**Choosing among crystals that contain aluminium by mean nearest-neighbour distance**

Which of 12 crystals that contain aluminium has a mean nearest-neighbour distance of 1.989 Å, to within 0.030 Å? The mean nearest-neighbour distance is calculated for one candidate at a time, with PBEsol in Quantum ESPRESSO.

We already know the mean atomic mass of all the candidates. The values are listed below.

| candidate | structure | mean atomic mass (u) |
|---|---|---|
| AlIn4SbP4 | I-4 | 73.2 |
| Al2CuPt | P4/mmm | 78.1 |
| AlCu2Pt | P2/m | 87.3 |
| Y2AlGaN4 | P3m1 | 41.3 |
| Ti6AlInC2 | Fm-3m | 45.3 |
| AlGaIn2Sb4 | I-4 | 101.7 |
| Ti3Al5 | Pmmm | 34.8 |
| AlCuSe2 | R3m | 62.1 |
| AlInSbAs | Pmm2 | 84.6 |
| ScAlMgO4 | R3m | 22.9 |
| Ta2AlB6 | R-3m | 50.4 |
| AlGaAg2O4 | P-3m1 | 47.1 |

Earlier results for crystals that contain aluminium show that those with a higher mean atomic mass mostly have a larger mean nearest-neighbour distance, and we use this to guide the choice. For AlGaIn2Sb4, the first candidate, the calculated mean nearest-neighbour distance is 2.694 Å. To bring the value down, we pick a crystal with a lower mean atomic mass: AlGaAg2O4, at 47.1 u. This gives 1.992 Å. As this falls within the tolerance, the search ends with this crystal, after two runs in total.